Among 13 crystals of 5 elements, the one with an effective electron mass of 0.785 mₑ, within 0.020 mₑ, was sought. The effective electron mass was calculated for one candidate at a time with PBEsol in GPAW. Before the present calculations, all structures had been relaxed using PBE. Earlier calculations have provided the band gap for each candidate. These values are given below.

<table>
<tr><th>candidate</th><th>band gap (eV)</th></tr>
<tr><td>NaLiNbSbS6 (R3)</td><td>0.5</td></tr>
<tr><td>NaLi2TiCuSe4 (P-42m)</td><td>1.5</td></tr>
<tr><td>HfSiGe2N4O2 (P1)</td><td>2.8</td></tr>
<tr><td>BaCaYTaO6 (F-43m)</td><td>3.3</td></tr>
<tr><td>Hf4SiGeSn2O16 (Pmmm)</td><td>1.8</td></tr>
<tr><td>NaTeH6O6F (R3)</td><td>3.5</td></tr>
<tr><td>ScBiSb2Te4Se2 (Pm)</td><td>0.7</td></tr>
<tr><td>ZnCd2TeSeS (Pmm2)</td><td>0.4</td></tr>
<tr><td>Cs2AgAuI3Cl3 (Fmm2)</td><td>0.9</td></tr>
<tr><td>SrZrTiPbO6 (I-4)</td><td>2.5</td></tr>
<tr><td>BaSrHfTiO6 (Pmm2)</td><td>2.5</td></tr>
<tr><td>Al4GaInB2P8 (Pm)</td><td>0.6</td></tr>
<tr><td>NaLi2ZrCuSe4 (P-42m)</td><td>2.0</td></tr>
</table>

For crystals of 5 elements, earlier results indicate that the effective electron mass is mostly larger where the band gap is larger. This was taken into account when the candidates were chosen.

For NaLiNbSbS6, the first candidate, the calculation gave 0.319 mₑ. This result is too low, so a candidate with a larger band gap was taken next: SrZrTiPbO6, with a band gap of 2.5 eV. It gave 0.791 mₑ. With this, the sought crystal was found after two runs in total.